Question: at which strain along [100] under uniaxial stress does the maximum atomic spin moment of SrMnCO2 (Pmmm) reach 1.89 μB, within 0.01 μB? Calculations with PBE in Quantum ESPRESSO 7.5 are used to find out. Geometries come from an earlier relaxation with PBEsol. We can set up runs at -1, 0, +1 and +2 % and at no other setting.

Beginning with 0 %, the value comes out at 1.76 μB.

With the value below target, the next run goes to +1 % to see the trend. It gives 1.83 μB.

Straight-line estimate: +1.9 %. The run at +2 %, nearest to it, yields 1.89 μB.

This meets the target of 1.89 μB. Search ends.